Using PBE in Quantum ESPRESSO, candidates from 12 films that contain chromium are calculated one after the other until one has a maximum atomic spin moment within 0.030 μB of 2.261 μB.

Earlier calculations already give the mean nearest-neighbour distance of every candidate, listed below.

| candidate | crystal structure | film | mean nearest-neighbour distance (Å) |
|---|---|---|---|
| CrAs(010) | – | 7 Å, As at the surface | 2.469 |
| Cr5Co2(001) | – | 10 Å, Co at the surface | 2.419 |
| ZrCrRu2(110) | P4/mmm | 8.9 Å | 2.602 |
| TiCrN2(110) | P4/mmm | 6.3 Å | 2.063 |
| Rb2KCrF6(110) | Fm-3m | 9.5 Å | 2.189 |
| CrSi(11-20) | P6_3/mmc | 4.2 Å | 2.336 |
| TaCrO4(100) | Cmmm | 13.0 Å | 1.924 |
| NbCrO4(110) | I4_1md | 4.7 Å | 1.868 |
| CrTe(001) | rock salt | 14.3 Å | 2.818 |
| VCrO4(110) | Cmcm | 4.6 Å | 1.803 |
| CrAgS2(11-20) | R3m | 5.3 Å | 2.344 |
| NaCrSeS(11-20) | R3m | 5.5 Å | 2.486 |

Among films that contain chromium, a larger mean nearest-neighbour distance has mostly gone with a larger maximum atomic spin moment in earlier results, so the choice is made with that in mind.

CrAs(010) is calculated first and gives 2.799 μB.

Above target, so the next pick is Rb2KCrF6(110), whose mean nearest-neighbour distance, 2.189 Å, is smaller. Result: 2.360 μB.

The linear estimate from the last two results is a mean nearest-neighbour distance of about 2.126 Å. Of the crystals left, TiCrN2(110), at 2.063 Å, is nearest, and it gives 2.521 μB.

Against expectation, TiCrN2(110) lands further from the target. Clearly mean nearest-neighbour distance is not the only factor, and the search continues. With the value too high, TaCrO4(100) comes next for its smaller mean nearest-neighbour distance of 1.924 Å, and it gives 2.290 μB.

That matches the target within tolerance, and the search ends with this crystal.